**Which biaxial strain in the (11-20) plane yields the wanted density in V2MnCoAs2 (R3m)**

At what biaxial strain in the (11-20) plane does the density of V2MnCoAs2 (R3m) reach 7.33 g/cm³, within 0.02 g/cm³? Calculations with PBE in the unnamed plane-wave code answer this. The available settings are -4.5, -3, -1.5 and 0 %. No others can be computed.

We start at 0 % and get 7.20 g/cm³. The result is too low, and stretching a crystal usually lowers its density. So -3 % is the next setting. It yields 7.46 g/cm³. A straight line through the last two results points to -1.5 %. The nearest setting we can use is -1.5 %. It gives 7.32 g/cm³. That is within the tolerance, so no further run is needed. Total: three runs.